The question is which biaxial strain in the (001) plane brings the volume per atom of CuPb2TeO6 (I4/m) to 12.97 Å³, with a tolerance of 0.01 Å³. It is answered with PBEsol calculations in the unnamed plane-wave code. No runs can be made at settings other than -1, 0, +1 and +2 %.

Starting at 0 %, the result is 12.88 Å³. The value so far is too low. Since stretching a crystal usually gives it more volume, the next setting is +1 %, which gives 12.94 Å³. The previous step did not go far enough, so +2 % is tried next, with the result 12.97 Å³. The value falls inside the tolerance, which ends the search.